Which of 11 crystals of space group P-3m1 has a formation energy of -2.29 eV/atom, within 0.09 eV/atom? I calculate the formation energy with SCAN in VASP, one candidate at a time.

The mean atomic mass of each candidate is already known and is listed below.

```json
[
  {"candidate": "LaTiAl2O6", "mean atomic mass (u)": 33.7},
  {"candidate": "CsAu3Te2", "mean atomic mass (u)": 163.2},
  {"candidate": "Ru3Si2", "mean atomic mass (u)": 71.9},
  {"candidate": "HfTi2N3", "mean atomic mass (u)": 52.7},
  {"candidate": "PdPtTe2", "mean atomic mass (u)": 139.2},
  {"candidate": "Na2PtF6", "mean atomic mass (u)": 39.4},
  {"candidate": "SiGe", "mean atomic mass (u)": 50.4},
  {"candidate": "GeSn2Te2Se", "mean atomic mass (u)": 107.4},
  {"candidate": "Rb2PtF6", "mean atomic mass (u)": 53.3},
  {"candidate": "CsMo2BiO8", "mean atomic mass (u)": 55.1},
  {"candidate": "KAgCl2", "mean atomic mass (u)": 54.5}
]
```

I choose the next candidate using a trend from earlier results: in crystals of space group P-3m1, a higher mean atomic mass mostly comes with a higher formation energy.

The first candidate is PdPtTe2. Its formation energy comes out as -0.38 eV/atom. To bring the value down, I go to a crystal with a lower mean atomic mass: Ru3Si2 (71.9 u). It gives -0.39 eV/atom. The result lies above the target. Next I take LaTiAl2O6, with a lower mean atomic mass of 33.7 u, and obtain -3.22 eV/atom. A linear estimate based on the last two results points to a mean atomic mass of about 46.3 u. With 50.4 u, SiGe is the closest candidate left. It gives 0.03 eV/atom. If I draw a straight line through the last two results, the target falls at a mean atomic mass of about 38.5 u. The closest remaining candidate is Na2PtF6, at 39.4 u, and it yields -2.26 eV/atom. So this is the crystal the search was after, and I stop here.